The pressure is varied until the lattice parameter c of Al4CuPt (Cmmm) comes to 4.0807 Å, within 0.0070 Å. The runs use PBEsol in VASP. A run can be set up at 0, 3, 6, 9 and 12 GPa, but not at any other setting.

At 0 GPa, the first value is 4.1906 Å. The current result is too high, and pressure usually shortens the lattice parameters. The search therefore continues with 3 GPa, which gives 4.1505 Å. By a linear estimate from the last two runs, the target lies at about 8.2 GPa. The next run uses the nearest setting, 9 GPa, and gives 4.0807 Å. That meets the target within the tolerance, so the search finishes with three runs.

For reference, the runs described so far are listed below in their original order.

<table>
<tr><th>pressure (GPa)</th><th>c (Å)</th></tr>
<tr><td>0</td><td>4.1906</td></tr>
<tr><td>3</td><td>4.1505</td></tr>
<tr><td>9</td><td>4.0807</td></tr>
</table>